We have 13 crystals of space group Fm-3m and want one with a volume per atom of 6.2 Å³, give or take 0.6 Å³. Each candidate gets its own PBE calculation in VASP.

The search can draw on the mean atomic mass, known for all candidates and listed below.

| candidate | mean atomic mass (u) |
|---|---|
| Mg7O | 23.27 |
| Zr7Ge | 88.90 |
| PbH6 | 30.46 |
| Ni3Sn | 73.70 |
| Sr2SnB6 | 39.87 |
| SnS7 | 42.89 |
| OsH6 | 28.04 |
| AgSi3 | 48.03 |
| Mn3Sn | 70.88 |
| TiNbAs6 | 73.79 |
| Ta3Cr | 148.71 |
| Cu3O | 51.66 |
| B3C | 11.11 |

In earlier results for crystals of space group Fm-3m, candidates whose mean atomic mass is higher mostly have a volume per atom that is larger. This guides which one the search tries.

1. First up is TiNbAs6, yielding 30.1 Å³.
2. That is too high, so we pick a crystal with a lower mean atomic mass: B3C, with 11.11 u. It gives 6.5 Å³.

That matches the target of 6.2 Å³, and the search ends after two runs.